This experiment searches 11 crystals of two elements for an effective hole mass of 0.56 mₑ, allowing 0.05 mₑ either way. Each candidate is calculated separately with PBE, using GPAW. For each candidate, the table lists the band gap obtained in earlier calculations.

```
candidate    structure  band gap (eV)
LiO              P-62m           1.96
TiO2          fluorite           1.13
Al4C3             R-3m           1.32
Li3N          P6_3/mmc           1.24
YF3              Fm-3m           5.74
Si7Ge3             R3m           0.37
Si5Ge             Pmma           0.58
Ga6Se7          P2_1/m           0.66
Zn3P2         P4_2/nmc           0.30
CdSe       zinc blende           0.50
Au2S             Pn-3m           1.84
```

Among crystals of two elements, a larger band gap has mostly gone together with a larger effective hole mass in earlier results. The search uses this as a guide.

The first candidate is Si5Ge, with an effective hole mass of 0.19 mₑ.

The result lies below the target, which points to a larger band gap. The next candidate is Al4C3, with 1.32 eV, and it gives 0.73 mₑ.

A linear estimate from the last two results places the target near a band gap of 1.09 eV. The closest remaining candidate is TiO2, with 1.13 eV, which yields 0.58 mₑ.

That is within the tolerance, so this is the crystal the search was meant to find.